The question considered here is which biaxial strain in the (111) plane gives Ti3AlN (Pm-3m) a strain normal to the plane of 2.6 %, to within 0.4 %. It is answered with r2SCAN calculations carried out in GPAW. The set of settings at which calculations were possible is limited to -3, -1.5, +1.5 and +3 %.

Calculated at +1.5 %, the value is -1.8 %. The value obtained so far is too low. Since a crystal that is stretched in a plane usually gets thinner across it, the next run uses -3 %, which gives 3.8 %. Drawing a straight line through the two most recent results suggests about -2.0 %. The run is therefore made at -1.5 %, the nearest available setting, and yields 2.0 %. Between the adjacent settings -3 % and -1.5 % the result passes the target of 2.6 %, but neither lies within the tolerance. The nearest result is that of -1.5 %, namely 2.0 %. By linear interpolation, the target would be reached at about -2.0 %.